### Which of the films that contain silicon has the work function we are after

Here is the search for a work function of 5.01 eV, within 0.05 eV, among 11 films that contain silicon. Each candidate was calculated in turn with LDA in VASP.

Here is the mean nearest-neighbour distance for each candidate, taken from earlier calculations:

| candidate | crystal structure | film | mean nearest-neighbour distance (Å) |
|---|---|---|---|
| WSiGe(110) | I4mm | 11.6 Å | 2.5436 |
| TiSi2(001) | – | 8 Å, Ti at the surface | 2.4948 |
| La2NiSi3(11-20) | P-6m2 | 4.0 Å | 2.4542 |
| NaAlSi(100) | P4/nmm | 10.2 Å | 2.6741 |
| TiMoSi2(010) | P2_1/m | 5.9 Å | 2.4226 |
| NiPdSiGe(010) | Pmc2_1 | 11.8 Å | 2.3315 |
| CoNiSi2(010) | Pmn2_1 | 10.3 Å | 2.2411 |
| Ni2SiGe(010) | Pmc2_1 | 16.8 Å | 2.2639 |
| NiIr2Si6(100) | Immm | 7.8 Å | 2.3407 |
| HfTiSi2(010) | P2_1/m | 5.5 Å | 2.4622 |
| Ru5Si3(100) | Pbam | 10.4 Å | 2.3770 |

To choose, I relied on what earlier results show for films that contain silicon: where the mean nearest-neighbour distance is larger, the work function is mostly smaller.

1. TiMoSi2(010) came first and gave 4.62 eV.
2. With the result too low, NiIr2Si6(100) came next because of its smaller mean nearest-neighbour distance (2.3407 Å). It gave 5.13 eV.
3. The last two results, joined by a straight line, point to a mean nearest-neighbour distance of about 2.3600 Å. Among those left, Ru5Si3(100) is closest with 2.3770 Å. Its result was 4.79 eV.

Unfortunately, the search ended without finding it. What the results and the search rule point to is a mean nearest-neighbour distance between 2.3407 Å and 2.3770 Å, and there is no untested candidate left in that range. The closest value was that of NiIr2Si6(100), at 5.13 eV.